The task is to find, among 10 crystals of space group Cm, one with a density of 4.883 g/cm³, within 0.050 g/cm³. Candidates are calculated one by one with r2SCAN+D3(BJ) in the unnamed plane-wave code. The mean atomic mass is known for every candidate. It is given below:

| candidate | mean atomic mass (u) |
|---|---|
| NaZr2HO5 | 31.8 |
| Zr2Hf3SeS9 | 72.4 |
| Sn3Se5S | 87.0 |
| Ga4Te2SeS | 80.6 |
| Zr2Se3S | 75.2 |
| Ga2SiGeO7 | 32.0 |
| In4AsP3 | 78.4 |
| NbMoS4 | 52.8 |
| Hf3SeS5 | 86.1 |
| ZrTi3Se4S4 | 56.6 |

Among crystals of space group Cm, those with a higher mean atomic mass mostly have a higher density. We use this trend to choose the next candidate.

The first candidate is Hf3SeS5. Its density comes out at 6.243 g/cm³. This is too high. The next candidate should have a lower mean atomic mass. Ga2SiGeO7, at 32.0 u, gives 4.875 g/cm³. This is within the tolerance. The search is complete.